Calculations with PBEsol in GPAW are used to find the biaxial strain in the (0001) plane at which Ge2SnTe2Se (P3m1) has an in-plane stress of 0.668 GPa, within 0.100 GPa. The set of permitted settings is limited to -1.5, -0.75, +0.75 and +1.5 %.

Starting at -0.75 %, the run returns -0.683 GPa.

It is known that more stretching needs more tensile stress. As the value so far is too low, +0.75 % is the appropriate next setting. It yields 0.710 GPa.

The target of 0.668 GPa is met within the tolerance after two runs.